Which of 13 crystals that contain magnesium has a minimum direct gap of 5.602 eV, within 0.200 eV? The minimum direct gap is calculated with B3LYP in VASP, one candidate at a time. All structures come from an earlier relaxation with PBE.

The following table gives the mean atomic mass, known in advance, for all candidates:

| candidate | mean atomic mass (u) |
|---|---|
| MgZnBr4 (Cmmm) | 68 |
| MgZnF4 (Cmmm) | 28 |
| MgTiO3 (C2/m) | 24 |
| MgZnW2O8 (P2) | 49 |
| Mg2GeSnO6 (R3) | 34 |
| MgZnCl4 (Cmmm) | 39 |
| LiMgAlF6 (P-31c) | 19 |
| MgTi2GeO6 (R3) | 29 |
| Mg3Te2S (I-4m2) | 60 |
| MgZrAl2O6 (R32) | 27 |
| MgHfO3 (C2/m) | 50 |
| MgSe (rock salt) | 52 |
| MgO (rock salt) | 20 |

Earlier results for crystals that contain magnesium show that a higher mean atomic mass mostly goes with a smaller minimum direct gap. This guides the choice among these candidates.

1. We start with MgTi2GeO6, which gives 3.494 eV.
2. The result is below the target, so we pick a crystal with a lower mean atomic mass. This is LiMgAlF6, with 19 u. It yields 10.163 eV.
3. Drawing a straight line through the last two points gives a mean atomic mass near 26 u. MgZrAl2O6, at 27 u, is the nearest remaining choice. It yields 5.673 eV.

Its result meets the target of 5.602 eV. This crystal is the answer.